The task is to find the biaxial strain in the (0001) plane for which the band gap of GeSiC2 (R3m) equals 0.80 eV, allowing 0.01 eV. Runs are done with GFN1-xTB in tblite 0.8.0. Possible settings for the runs: 0, +0.8, +1.6 and +2.4 % only.

At 0 % the result is 0.72 eV. A value below the target at the end of the range leaves only one direction open. The run with +0.8 % comes next and gives 0.79 eV. Inside the tolerance, so search finished. Total: two runs.